Finding the strain along [0001] under uniaxial stress that gives Si3N4 (P6_3/m) the right volume per atom

Calculations with PBEsol in VASP are used to track down the strain along [0001] under uniaxial stress at which the volume per atom of Si3N4 (P6_3/m) comes to 10.523 Å³, allowing a margin of 0.010 Å³. Runs are available at -1.5, -0.75, 0, +0.75 and +1.5 % and at no other settings.

Starting at 0 %, the calculation returns 10.476 Å³. So far the result is too low. Physics offers a guide here: stretching a crystal usually gives it more volume. Following that hint, the next run uses +1.5 % and yields 10.572 Å³. Fitting a straight line to the last two points puts the target near +0.73 %. At +0.75 %, the nearest setting available, the result is 10.524 Å³. The result sits close enough to the target to count as a hit, and the search finishes after three runs.

For reference, all of these runs are collected here in the sequence in which they were made.

```
strain (%)  volume per atom (Å³)
0                         10.476
1.5                       10.572
0.75                      10.524
```